Which of these 11 crystals that contain nitrogen has a bulk modulus of 179.72 GPa, within 8.00 GPa? I answered this with PET-MAD-S 1.6 calculations in UPET 0.3.1, one candidate after another. The volume per atom of each candidate is known from earlier calculations:

\begin{tabular}{lrr}
\hline
candidate & structure & volume per atom (Å³) \\
\hline
ScAl6InN8 & Cm & 11.51 \\
VMoN2 & Imm2 & 9.33 \\
AlIn3SbN3 & Pmm2 & 17.89 \\
In6AsN5 & Cm & 17.30 \\
ZrTaN2 & P-6m2 & 11.20 \\
WMo2N3 & P6\_3/mmc & 9.99 \\
YSc4N5 & R-3m & 11.91 \\
Ga3SbPN & P3m1 & 19.64 \\
Zr3Ge3N8 & R-3m & 11.80 \\
Ga6SbAs3N2 & Cm & 19.27 \\
Mg3GaN & Pm-3m & 15.47 \\
\hline
\end{tabular}

I rely on a trend seen in earlier results for crystals that contain nitrogen: those with a larger volume per atom mostly have a lower bulk modulus.

I start with VMoN2, which gives 277.97 GPa.

The result is too high. Next is YSc4N5, whose volume per atom is larger at 11.91 Å³, and it gives 181.41 GPa.

I stopped here, since this crystal fits the target of 179.72 GPa.